### Tuning the density of Sc (hcp) by pressure

Target: a density of 3.20 g/cm³ (within 0.01 g/cm³) for Sc (hcp). The pressure is varied and each setting is calculated with SevenNet-0 in SevenNet. The entries for this crystal cover 0, 1.5, 3 and 4.5 GPa and no other settings.

The first run, at 0 GPa, gives 3.03 g/cm³.

The current result is too low, and pressure raises the density. The search therefore moves to 3 GPa. This gives 3.19 g/cm³.

This is within the tolerance of the target, and the search ends after two runs.